We want a crystal with a Young's modulus of 94.6 GPa, within 4.0 GPa, from a list of 11 crystals of four elements. Method: r2SCAN, program: GPAW 26.7.0, one candidate per run. From earlier calculations we already know the formation energy for every candidate. Here they are:

| candidate | structure | formation energy (eV/atom) |
|---|---|---|
| VMoSi2Ge2 | Aem2 | −0.24 |
| Cd4TeSeS2 | Pm | −0.72 |
| LiAlCd2Te4 | I-42m | −0.71 |
| NaMg2AlSe4 | I-42m | −1.33 |
| Be2GaCuS4 | I-42m | −0.96 |
| Cs8TeSeS2 | C2/m | −1.24 |
| Sn3TeSeS | P3m1 | −0.35 |
| ZnCdHgSe3 | P3m1 | −0.60 |
| Al3GaSb2As2 | Pm | −0.39 |
| AlCd2AgTe4 | I-42m | −0.50 |
| GaInAg2S4 | I-42m | −0.60 |

The choice is guided by earlier results for crystals of four elements, where a higher formation energy mostly came with a higher Young's modulus.

1. First candidate: Cd4TeSeS2, with a Young's modulus of 43.8 GPa.
2. Below target. Next is ZnCdHgSe3, with a higher formation energy (−0.60 eV/atom). Result: 47.1 GPa.
3. That falls short. Trying a higher formation energy with Al3GaSb2As2 (−0.39 eV/atom) gives 94.2 GPa.

So this crystal is the one the search was after. Done after three runs.